# A step-by-step search among crystals of three elements for a target effective hole mass

Our task is to find a crystal. It should have an effective hole mass of 4.603 mₑ, within 0.100 mₑ. The candidates are 13 crystals of three elements, and we calculate them one by one with LDA in GPAW. All structures had been relaxed in advance. That relaxation used HSE06+D3, a different method. Before we start, let us look at what is known. Earlier calculations provide the band gap of each candidate. The table lists them.

| candidate | band gap (eV) |
|---|---|
| MoH3F3 (R3m) | 2.18 |
| H3SeC4 (P2_1/c) | 2.45 |
| CuCN (P6mm) | 2.67 |
| CaCl2O4 (Ccce) | 2.68 |
| GeSeS (P2_1/c) | 1.60 |
| GeSeS (Pc) | 1.63 |
| Al3GaTe10 (P1) | 0.70 |
| Ga2SnI6 (R3) | 1.80 |
| AlGa3Te10 (P1) | 0.54 |
| SiBiTe3 (R-3) | 0.70 |
| ZrW2O8 (P-3m1) | 3.21 |
| Ga8Se5S3 (P3m1) | 0.93 |
| AgCN (P6mm) | 2.05 |

For crystals of three elements, a larger band gap mostly goes with a larger effective hole mass. Earlier results show this. It helps us pick the next candidate.

We start with CaCl2O4. The calculation gives 2.844 mₑ.

The result is below what we want. We turn to ZrW2O8, which has a larger band gap of 3.21 eV. Its calculation gives 4.594 mₑ.

This is the crystal we were looking for. The search stops here.